**The band gap across crystals that contain silicon and the choice of a candidate**

The aim of this numerical experiment is to find, among 14 crystals that contain silicon, one whose band gap is 4.16 eV within 0.20 eV. The band gap is calculated with HSE06@PBE in GPAW, one candidate at a time. All calculations start from crystal structures that had been relaxed beforehand with PBE.

The following table lists the mean atomic mass of each candidate, which is already known.

| candidate | mean atomic mass (u) |
|---|---|
| HfCd2SiN4 (Pc) | 60.9 |
| SiGeO4 (P-3m1) | 27.5 |
| ZrSiN2O (Cc) | 32.7 |
| SiGeSn2O8 (P1) | 38.8 |
| Hf3Si3N8 (Imm2) | 52.3 |
| Si3Ge13 (Cm) | 64.3 |
| BeSiAs2 (I-42d) | 46.7 |
| SiO2 (P3_221) | 20.0 |
| ZnSiP2 (I-42d) | 38.9 |
| Rb2SiF6 (Fm-3m) | 34.8 |
| GeSiC2 (R3m) | 31.2 |
| SiPbC2 (I-42d) | 64.8 |
| ZrSiO4 (Cmmm) | 30.6 |
| Si2GeSnO8 (Immm) | 31.3 |

Among crystals that contain silicon, a higher mean atomic mass has in earlier results mostly gone together with a smaller band gap. The search uses this to decide which candidate to try.

We begin with Hf3Si3N8, and the calculation gives 2.50 eV.

This is too low, so the next candidate should have a lower mean atomic mass. We choose ZnSiP2, whose mean atomic mass is 38.9 u, and obtain 2.05 eV.

Contrary to the guiding rule, ZnSiP2 moved the result away from the target, indicating that more than the mean atomic mass is involved. We continue with the remaining candidates. To raise the value toward the target, a crystal with a lower mean atomic mass is chosen next: SiGeO4, at 27.5 u, which gives 5.62 eV.

By a straight line through the last two results, the target lies near a mean atomic mass of 32.2 u. ZrSiN2O comes closest among the rest (32.7 u) and gives 4.85 eV.

The straight line through the last two results hits the target near 37.4 u in mean atomic mass. Of the crystals left, SiGeSn2O8 is nearest, with 38.8 u. It comes out at 4.29 eV.

This crystal thus meets the target within the tolerance, which concludes the search after five runs.